Dependence of the density of ZrHf2Se6 (P-31m) on pressure

The search described here concerns the pressure at which the density of ZrHf2Se6 (P-31m) attains 7.31 g/cm³, allowing a deviation of 0.05 g/cm³. It relies on calculations with PBE+D3(BJ), run in VASP. Calculations can be performed only at the following settings: 0, 1.5, 3 and 6 GPa.

The starting point is 0 GPa, which gives 7.01 g/cm³.

It is known that pressure raises the density. As the value at this stage is too low, the search proceeds to 3 GPa, which gives 7.52 g/cm³.

A straight line through the last two runs reaches the target at about 1.8 GPa. The nearest available setting is 1.5 GPa, which gives 7.29 g/cm³.

The target is thereby reached within the tolerance, and the search closes after three runs.